The search covers 11 crystals that contain germanium, looking for a band gap of 1.244 eV give or take 0.100 eV. Each candidate is calculated in turn, with PBE in Quantum ESPRESSO 7.5. Each candidate's mean atomic mass is known beforehand. The values are as follows.

```
candidate     structure  mean atomic mass (u)
Si3GeO8            Imm2                  23.7
ZrHfTiGeO8           P2                  43.2
GeSn2C3N8            Pm                  32.7
Pt2GePb          Pmn2_1                 167.5
Ta10Si3Ge3         Fmm2                 132.0
ScTaGe2O6         Fm-3m                  46.7
RuGe        zinc blende                  86.8
HfTiGe2O6        P4/mmm                  46.8
Li8SiGeO8          Amm2                  15.8
Si7Ge3Sn3C           Cm                  55.9
TiVSi3Ge             C2                  42.6
```

For crystals that contain germanium, earlier results link a higher mean atomic mass with a smaller band gap in most cases. That trend steers the choice of candidate. Starting with ScTaGe2O6, the result is 1.619 eV. That is too high, so next comes a crystal with a higher mean atomic mass: Si7Ge3Sn3C, at 55.9 u. It gives 0.000 eV. Linear estimate from the last two results: a mean atomic mass of about 48.8 u. The closest remaining candidate is HfTiGe2O6, at 46.8 u. It gives 1.190 eV. This crystal is the one sought. The search is complete after three runs.